This search goes through 11 crystals that contain indium one at a time, calculating the band gap with LDA in SIESTA 5.4.2, until one reaches 0.673 eV within 0.030 eV. All structures were relaxed with r2SCAN before these calculations.

The mean atomic mass is already known for each candidate:

\begin{tabular}{lr}
\hline
candidate & mean atomic mass (u) \\
\hline
In5SbAsP3 (R3m) & 86.4 \\
AlGa3In2N6 (P3m1) & 45.8 \\
GaIn4P5 (Imm2) & 68.4 \\
GaInAg2O4 (P-3m1) & 58.0 \\
In2CoAg3O6 (C2/m) & 59.0 \\
In2AsP (R3m) & 83.9 \\
Mg2InCuSe4 (P1) & 67.9 \\
InBSbAs (Pm) & 80.6 \\
InAlN2 (Pna2\_1) & 42.5 \\
Ga2In3Sb3As2 (R3m) & 99.9 \\
Al5Ga3In4As6P6 (P1) & 59.9 \\
\hline
\end{tabular}

Earlier results for crystals that contain indium suggest that the band gap is mostly smaller where the mean atomic mass is higher, and the search uses this as a guide.

The search starts with GaInAg2O4, giving 0.381 eV.

The value is too low, so the next candidate, AlGa3In2N6, has a lower mean atomic mass (45.8 u). It yields 0.671 eV.

This meets the target of 0.673 eV, so it is the crystal in question.